For AuPd (R-3m), the biaxial strain in the (10-10) plane is sought at which the Fermi velocity equals 5.298 ×10⁵ m/s to within 0.004 ×10⁵ m/s. Each run uses TPSS in VASP. The geometries were taken from an earlier relaxation with PBEsol. Calculations are available only at 0, +1.2, +2.4 and +3.6 %.

At 0 %, the first run yields 5.209 ×10⁵ m/s. With the extreme setting already giving too low a value, only settings in one direction are left to test. Next is +2.4 %, with a result of 5.269 ×10⁵ m/s. A linear estimate from the last two runs places the target near +3.6 %. The closest setting that can be run is +3.6 %, and it gives 5.297 ×10⁵ m/s. This meets the target of 5.298 ×10⁵ m/s within the tolerance, and no further runs are needed.

The complete sequence of runs described above is given in the following table.

```
strain (%)  mean Fermi velocity (×10⁵ m/s)
0                                    5.209
2.4                                  5.269
3.6                                  5.297
```